It is to be determined at which share of Ba replaced by Pb the volume per atom of BaCuTe2 (P4/nmm) reaches 31.076 Å³, within 0.090 Å³. This is answered by calculations with r2SCAN in the unnamed plane-wave code. No setting other than 0, 25, 50, 75 and 100 % can be used in a run.

A first calculation at 25 % yields 30.684 Å³.
The value obtained so far lies below the target. To determine the direction in which to proceed, a run at 50 % is added, and 30.315 Å³ is obtained.
The direction of the last step was incorrect. A run in the opposite direction, at 0 %, gives 31.087 Å³.
The search therefore ends, the target of 31.076 Å³ having been reached within the tolerance after three runs.